Finding the biaxial strain in the (0001) plane that gives Li2TaNbO6 (R3) a chosen volume per atom

At what biaxial strain in the (0001) plane does the volume per atom of Li2TaNbO6 (R3) reach 10.87 Å³, to within 0.02 Å³? We answer this with calculations using PBEsol in VASP. Only the settings 0, +0.8, +1.6 and +2.4 % are open to calculation, and no values in between can be tried.

Our first calculation is made at 0 %. It gives 10.51 Å³. So far the value is too low. Physics gives a clear hint here: stretching a crystal usually gives it more volume. Following that hint, we move to +1.6 % and obtain 10.75 Å³.

The last two points, joined by a straight line, reach the target at about +2.40 %. At +2.4 %, the nearest setting, the result is 10.87 Å³. This result lies within the tolerance, which completes the search.